We look for a crystal among 10 sheets that contain sulfur whose interlayer binding energy is 0.516 J/m², to within 0.010 J/m². Each candidate is calculated in turn with PBE+D3(BJ), using VASP.

The table below gives the layer spacing of the candidates, as obtained in earlier calculations.

\begin{tabular}{lrr}
\hline
candidate & form & layer spacing (Å) \\
\hline
MoS2 & turned 180°, S over S & 6.64 \\
WSeS & parallel, S over a hollow & 6.26 \\
ScInTe2S & turned 180°, S over a deeper Te & 9.36 \\
VS2 & turned 180°, S over a hollow & 5.69 \\
SiSeS & parallel, Se over S & 6.50 \\
PtS2 & parallel, S over Pt & 5.37 \\
TaS2 & parallel, S over S & 6.37 \\
In2S3 & turned 180°, S over In & 8.88 \\
Bi2S3 & parallel, S over S & 10.13 \\
GeSeS & parallel, S over Se & 6.56 \\
\hline
\end{tabular}

In earlier results for sheets that contain sulfur, crystals with a larger layer spacing were mostly found to have a lower interlayer binding energy. This is taken into account when selecting the next candidate. For SiSeS, the first crystal calculated, the result is 0.237 J/m². To bring the value up, we go to a smaller layer spacing. The candidate VS2, at 5.69 Å, gives 0.579 J/m². From a linear estimate through the last two results, the target lies near a layer spacing of 5.84 Å. The closest remaining candidate is WSeS, at 6.26 Å, which gives 0.534 J/m². To bring the value down, we go to a larger layer spacing. The candidate TaS2, at 6.37 Å, gives 0.382 J/m². According to the search rule and the results of the four runs made so far, the wanted layer spacing lies between 6.26 Å and 6.37 Å. None of the crystals not yet tried lies in that range. The search therefore ends without a match, the closest result being that of WSeS at 0.534 J/m².